# Search of crystals of the NiAs type by band gap

Among 8 crystals of the NiAs type, which one has a band gap of 3.1 eV, within 0.2 eV? Calculations with r2SCAN+SOC in VASP check one candidate at a time. The geometries used here were relaxed with another method, r2SCAN.

The table below gives the known mean atomic mass of each candidate.

\begin{tabular}{lr}
\hline
candidate & mean atomic mass (u) \\
\hline
MgO & 20.2 \\
MgTe & 76.0 \\
FeTe & 91.7 \\
BAs & 42.9 \\
MgS & 28.2 \\
PtTe & 161.3 \\
NiAs & 66.8 \\
MgSe & 51.6 \\
\hline
\end{tabular}

We choose by mean atomic mass. For crystals of the NiAs type, a higher mean atomic mass has mostly gone with a smaller band gap.

We begin with MgO and get 5.4 eV. This is too high, so we need a higher mean atomic mass. MgTe has 76.0 u. Its result is 1.1 eV. Linear estimate for the mean atomic mass: about 50.0 u. Nearest remaining candidate: MgSe, with 51.6 u. Result: 3.0 eV. So this is the crystal we wanted. It meets 3.1 eV.